# The bulk modulus of crystals of space group P-6m2: a screening for a target value

Out of 10 crystals of space group P-6m2, one is sought whose bulk modulus equals 158 GPa within 10 GPa. The bulk modulus is computed candidate by candidate with PET-OMat-S in UPET 0.3.1. The mean nearest-neighbour distance of every candidate is known from earlier calculations. The following table collects these values.

```
candidate    mean nearest-neighbour distance (Å)
WMo2C3                                     2.201
NbV4MoC6                                   2.131
Mn2In2N3Cl3                                2.221
CaMg4Sc                                    3.117
ScCrInC                                    2.336
TaNbCo4                                    2.497
Ta4VN5                                     2.198
Zr5HfN6                                    2.292
ZrCo6NiGe5                                 2.445
YNbSN2                                     2.217
```

Earlier work on crystals of space group P-6m2 links the mean nearest-neighbour distance to the bulk modulus inversely. Where the mean nearest-neighbour distance is larger, the bulk modulus mostly falls. This guides the selection.

Mn2In2N3Cl3 is calculated first. The result is 66 GPa. This result is too low. A crystal with a smaller mean nearest-neighbour distance is taken next. This is NbV4MoC6, with a mean nearest-neighbour distance of 2.131 Å, and it gives 309 GPa. A linear estimate based on the two most recent results suggests a mean nearest-neighbour distance of about 2.187 Å. The nearest remaining crystal is Ta4VN5, whose mean nearest-neighbour distance is 2.198 Å. It gives 331 GPa. The result for Ta4VN5 moved away from the target, against the rule of thumb. The mean nearest-neighbour distance is therefore not all that counts. The search goes on. Since the result is too high, a candidate with a larger mean nearest-neighbour distance is chosen. YNbSN2 has a mean nearest-neighbour distance of 2.217 Å and gives 152 GPa. This is the crystal that was looked for. No further candidate needs to be examined.